Question: which of 11 crystals of space group Fm-3m that contain indium has an elastic constant C11 of 24 GPa, within 6 GPa? The elastic constant C11 is calculated for one candidate at a time, with PET-MAD-S 1.6 in UPET 0.3.1.

From previous calculations, the volume per atom of each candidate is listed below.

| candidate | volume per atom (Å³) |
|---|---|
| InAg3 | 18.500 |
| InAu3 | 18.539 |
| BaSrIn6 | 29.555 |
| Sr3In | 39.385 |
| Li3In | 18.341 |
| InPd7 | 15.393 |
| InW3 | 16.888 |
| InSn3 | 26.556 |
| InAg7 | 17.963 |
| In2SnF6 | 18.041 |
| InCu7 | 12.694 |

For crystals of space group Fm-3m that contain indium, earlier results link a larger volume per atom with a lower elastic constant C11 in most cases. Candidates are picked with this in mind.

The first calculation, for InAg7, gives 95 GPa.

The result is above target. Next comes BaSrIn6, whose volume per atom is larger at 29.555 Å³, and it gives 53 GPa.

On a linear estimate, the required volume per atom is about 37.559 Å³. The nearest remaining crystal, Sr3In with 39.385 Å³, gives 23 GPa.

It meets the target of 24 GPa. This is the crystal sought.